The aim was to identify which of 13 crystals that contain niobium had a shear modulus of 158.1 GPa within 6.0 GPa. Candidates were calculated one after the other with PET-OMAD-S in UPET. Earlier calculations had provided the formation energy for every candidate, as summarised in the following table.

| candidate | structure | formation energy (eV/atom) |
|---|---|---|
| Ta3NbN4 | C2 | -1.29 |
| NbSnC2 | P-3m1 | 0.47 |
| TiTa2NbRu4 | Cmmm | -0.38 |
| NbGaGeC | R3m | 0.28 |
| Nb3WMo3 | R3m | 0.33 |
| Nb7Au | Im-3m | -0.04 |
| NbCu3Te4 | P-43m | -0.22 |
| Nb3Al2W3 | R32 | -0.10 |
| Ti2NbCN2 | Imm2 | -1.47 |
| NbW | CsCl type | -0.02 |
| TaNbSb2 | Pc | -0.13 |
| Ta3Nb2C5 | C2/m | -0.67 |
| Zr3TiNb2N6 | Pm | -1.69 |

The selection relied on a trend observed earlier for crystals that contain niobium: where the formation energy was higher, the shear modulus was mostly lower.

1. For NbSnC2, calculated first, the shear modulus came out as 61.2 GPa.
2. Since the value fell short of the target, the next candidate was chosen with a lower formation energy. The calculation for Ta3Nb2C5 (-0.67 eV/atom) yielded 146.8 GPa.
3. As the result was too low, Ti2NbCN2 followed, with a lower formation energy of -1.47 eV/atom. It gave 162.0 GPa.

The search among crystals ended here, as this candidate matched the target within the tolerance.